Exercise: the strain along [11-20] under uniaxial stress that gives TiSi3C4 (P3m1) a chosen mean nearest-neighbour distance

The mean nearest-neighbour distance of TiSi3C4 (P3m1) is to reach 1.918 Å, within 0.001 Å, by a suitable choice of strain along [11-20] under uniaxial stress. Calculations with GFN1-xTB in tblite 0.8.0 find it. Only the settings -4.5, -3, -1.5 and 0 % can be used for runs.

At -1.5 %, the first run gives 1.916 Å.

The value is too low. We know that stretching a crystal usually moves its atoms apart, so 0 % is the setting to try, and it yields 1.922 Å.

The search ends without a match: -1.5 % and 0 % are neighbouring settings whose results bracket 1.918 Å, yet both miss the tolerance. Closest is -1.5 % (1.916 Å). Linear interpolation places 1.918 Å at about -1.0 %.